**Dependence of the volume per atom of Fe2Ni (P-3m1) on biaxial strain in the (0001) plane**

Calculations with PBE in VASP were used to find the biaxial strain in the (0001) plane at which Fe2Ni (P-3m1) has a volume per atom of 10.94 Å³, within 0.03 Å³. Runs can be performed at -3.6, -2.4, -1.2 and 0 %, and at no other setting.

A first calculation at 0 % yielded 11.53 Å³. So far the result is too high. It is known that stretching a crystal usually gives it more volume. The search therefore moves to -1.2 %. There the value is 11.32 Å³. A linear estimate from the last two runs places the target near -3.4 %. We used the nearest available setting, -3.6 %, and obtained 10.93 Å³. This meets the tolerance. In total, the search required three runs.